Which of 10 crystals of three elements has a band gap of 0.92 eV, within 0.10 eV? Band gap is calculated one candidate at a time with PBE+D3(BJ) in CP2K. Structures were relaxed beforehand with PBE. Candidates and their known mean atomic mass:

| candidate | structure | mean atomic mass (u) |
|---|---|---|
| InB3Sb4 | Pmm2 | 79.3 |
| Ag2IBr | C2/m | 105.6 |
| AlInSe3 | R-3c | 75.7 |
| AlInS3 | R-3c | 47.6 |
| Si4GeC5 | I-4m2 | 24.5 |
| Mg6ZnO7 | R-3m | 23.1 |
| GaInO3 | R32 | 46.5 |
| Ca2Cu6P5 | I4/mmm | 47.4 |
| Li3AsO4 | Pmn2_1 | 20.0 |
| MgZnO2 | P3m1 | 30.4 |

In earlier results for crystals of three elements, the band gap is mostly smaller when the mean atomic mass is higher. This is used to pick candidates.

Run 1 is GaInO3, with band gap at 1.33 eV.

The result is too high, so AlInS3 follows, its mean atomic mass higher at 47.6 u. Result 0.98 eV.

0.98 eV for AlInS3 meets the target of 0.92 eV, after two runs.